The question is at which strain along [100] under uniaxial stress the band gap of AlB2PN2 (I-4m2) reaches 1.142 eV, within 0.020 eV, and r2SCAN calculations in VASP are used to find it. The crystal structures were relaxed beforehand with PBEsol. We can run the calculation at -3.6, -2.4, -1.2 and 0 % and at no other setting.

The search begins at 0 %, which gives 1.256 eV.

The first run used the setting at the very end of the range, and its result was too high, so the search continued with the settings on the only side left, beginning with -1.2 %. It gave 1.147 eV. That falls within the tolerance, so no further runs are needed.